### Matching a wanted effective electron mass within a set of crystals that contain phosphorus

We looked for a crystal with an effective electron mass of 0.166 mₑ, within 0.030 mₑ, among 12 crystals that contain phosphorus. Each candidate was calculated in turn with PBE in Quantum ESPRESSO.

For each candidate, the band gap was available from previous calculations, as the table shows.

| candidate | band gap (eV) |
|---|---|
| Ca2PI (R-3m) | 1.7 |
| K2NaGaP2 (Ibam) | 1.3 |
| BaBPF10 (P-62m) | 7.2 |
| Bi2AsPO8 (C2) | 3.4 |
| BaLi2MgP2O8 (P-3) | 5.8 |
| Al3Ga2As2P3 (R3m) | 1.2 |
| GaIn3P4 (P-43m) | 0.6 |
| Li5PS4Cl2 (Amm2) | 2.7 |
| Al4As3P (R3m) | 1.4 |
| GaP (wurtzite) | 1.3 |
| GaBP2 (P3m1) | 0.4 |
| AlIn3As2P2 (R3m) | 0.3 |

For crystals that contain phosphorus, earlier work had found that the effective electron mass tended to be larger when the band gap was larger. This served as a guide in choosing candidates. A first calculation, for Ca2PI, gave an effective electron mass of 0.487 mₑ. Since the result was too high, the search moved to AlIn3As2P2, a crystal with a smaller band gap of 0.3 eV. Its value was 0.031 mₑ. A linear estimate from the last two results placed the target near a band gap of 0.7 eV. The closest remaining candidate was GaIn3P4, with 0.6 eV, which gave 0.050 mₑ. As the value was below the target, K2NaGaP2 was calculated next, having a larger band gap, 1.3 eV. It gave 0.172 mₑ. This crystal was therefore the one sought, and the search ended after four runs.